Which share of In replaced by Al gives In2CuAuTe4 (I-4) a mean nearest-neighbour distance of 2.6186 Å, to within 0.0020 Å? We find out by calculating with r2SCAN in VASP. The runs are limited to 0, 25, 50, 75 and 100 %, and nothing in between.

Running first at 25 %, we get 2.6531 Å. We're above the target, but with a single run we can't tell which direction helps. So we run at 75 % and get 2.6306 Å. The last step helps but doesn't reach the target, so we continue to 100 %. That gives 2.6195 Å. That falls inside the tolerance around the target, and we are done after three runs.

Let's put every run in one table, in the order we made them.

| share replaced (%) | mean nearest-neighbour distance (Å) |
|---|---|
| 25 | 2.6531 |
| 75 | 2.6306 |
| 100 | 2.6195 |